To establish the strain along [100] under uniaxial stress at which the transverse strain of TiAl (P4/mmm) equaled 0.283 % to within 0.060 %, a series of PBEsol calculations was run in VASP. Only the settings -2, -1, +1 and +2 % were available for the calculations.

The search began at +2 %, which gave −0.570 %.

Because a crystal that is stretched in one direction usually shrinks across it and the last result was too low, the search proceeded to −1 %. This run gave 0.266 %. The result was accordingly accepted as matching the target of 0.283 %, and the search was stopped.